Runs in VASP with PBEsol are used to find the share of As replaced by P at which the density of Ga3CuAs2Te2 (P-4m2) comes to 5.688 g/cm³, to within 0.020 g/cm³. The available settings are 0, 25, 50, 75 and 100 %, and no others.

The first run, at 75 %, gives 5.380 g/cm³. That is too low, and one run does not show which way to go. A second run at 50 % gives 5.491 g/cm³. A straight line through the last two runs reaches the target at about 6 %. The nearest available setting, 0 %, gives 5.690 g/cm³. That is within the tolerance, so the search ends here.

Table of runs, in order of calculation.

| share replaced (%) | density (g/cm³) |
|---|---|
| 75 | 5.380 |
| 50 | 5.491 |
| 0 | 5.690 |